We look for the shear strain between [010] and [001] at which the band gap of AlGa5As4P2 (Pmm2) equals 1.485 eV, allowing a tolerance of 0.020 eV. The answer comes from calculations with HSE06@PBE in GPAW. The crystal structures were relaxed beforehand with r2SCAN, a different method from the one used for the values here. The data set covers the settings 0, +1.8, +3.6 and +5.4 % and no others.

A first calculation at +1.8 % yields 1.844 eV.

The value is above the target. One run alone does not show the direction, so we try +5.4 % next and obtain 1.486 eV.

This is close enough to 1.485 eV to stop, after two runs in total.